At what strain along [11-20] under uniaxial stress does the uniaxial stress of WMo3Se4S4 (P3m1) come to -5.891 GPa, within 0.600 GPa? This is settled by calculations with UPET using PET-MAD-S 1.6+D3(BJ). It should be kept in mind that the available settings are limited to -3, -1.5, +1.5 and +3 %.

The opening run is made at -1.5 % and returns -3.016 GPa.

The result so far was too high, and since more stretching needs more tensile stress, the next run used -3 %, which gave -6.276 GPa. This value is within the tolerance of the target, so no further runs were needed, and the search was complete after two runs.